A search was made for the pressure at which the minimum direct gap of In2Ge2O7 (C2/m) equals 1.82 eV to within 0.02 eV, using revPBE+D3(BJ) as implemented in CP2K 2026.2. Calculations are available only at 0, 2.5, 5, 7.5 and 10 GPa, so the search is confined to these settings.

The search begins at 10 GPa, where the value is 2.31 eV. With the first run placed at one end of the range of settings and its result too high, the remaining candidates all lay on one side, and the following run, at 7.5 GPa, gave 2.22 eV. Continuing in the same direction, the calculation at 2.5 GPa gives 1.98 eV. According to a linear estimate from the last two runs, the target lies near -0.8 GPa. At 0 GPa, the nearest setting available, the calculation yields 1.83 eV. This lies within the tolerance, and the search ended there.